Among 11 crystals that contain germanium, we seek one whose density is 5.102 g/cm³ within 0.060 g/cm³, calculating candidates one by one with LDA in CP2K. The candidates, together with their mean atomic mass, already known, are set out below.

```json
[
  {"candidate": "GeSnC14", "structure": "P-4m2", "mean atomic mass (u)": 22.47},
  {"candidate": "GeSnSb2Te5", "structure": "R3m", "mean atomic mass (u)": 119.21},
  {"candidate": "Ga2GeTe2Se2", "structure": "I-4m2", "mean atomic mass (u)": 89.32},
  {"candidate": "Si3Ge3Sn2", "structure": "Pm", "mean atomic mass (u)": 67.45},
  {"candidate": "Si3Ge2SnN8", "structure": "C2", "mean atomic mass (u)": 32.88},
  {"candidate": "MgGeN2", "structure": "R-3m", "mean atomic mass (u)": 31.24},
  {"candidate": "YGeSb3Te7", "structure": "P3m1", "mean atomic mass (u)": 118.33},
  {"candidate": "CaGeSnO5", "structure": "C2/c", "mean atomic mass (u)": 38.93},
  {"candidate": "Ge2SeS", "structure": "P4/mmm", "mean atomic mass (u)": 64.07},
  {"candidate": "Cd2GeSnAs4", "structure": "I-42m", "mean atomic mass (u)": 89.48},
  {"candidate": "SiGePb2O6", "structure": "Cm", "mean atomic mass (u)": 61.11}
]
```

Among crystals that contain germanium, a higher mean atomic mass has generally gone together with a higher density in earlier results. The search makes use of this.

The first candidate is Cd2GeSnAs4, whose density comes out at 5.759 g/cm³.

As the result exceeds the target, the next candidate should have a lower mean atomic mass. SiGePb2O6, with 61.11 u, yields 7.386 g/cm³.

The result for SiGePb2O6 has moved away from the target, contrary to the rule of thumb, so the mean atomic mass is evidently not all that matters. The search continues nonetheless. To lower the result, a candidate with a lower mean atomic mass is needed, and GeSnC14 (22.47 u) is calculated next, giving 5.115 g/cm³.

This is the crystal that was sought, and the search ends after three runs.